## Identifying a crystal with a set band gap among crystals of space group Fm-3m

One at a time, 13 crystals of space group Fm-3m are calculated with TASK in GPAW until one gives a band gap of 3.6 eV within 0.3 eV. Prior to these calculations, the geometries were relaxed using PBEsol.

Each candidate's mean atomic mass, available beforehand, is tabulated below.

```
candidate,mean atomic mass (u)
Cs2NaYF6,49
Cs2NaScF6,45
Ba2TiPbO6,63
Ba2TaBiO6,76
RbLiTa2O6,55
Cs2SnI6,127
Cs2TeI6,128
Na2PtCl6,50
SrTi2PbO6,49
Cs2NaInF6,52
K2PtCl6,54
Ca2ZrTiO6,32
Cs2PtCl6,75
```

For crystals of space group Fm-3m, earlier results show that a higher mean atomic mass mostly goes with a smaller band gap. This trend guides the choice of the next candidate.

First in line is Cs2NaScF6, with a band gap of 8.4 eV. A higher mean atomic mass is needed, and Ba2TaBiO6 (76 u) is calculated next, returning 3.5 eV. Matching the target of 3.6 eV, this crystal is the one sought, found after two runs.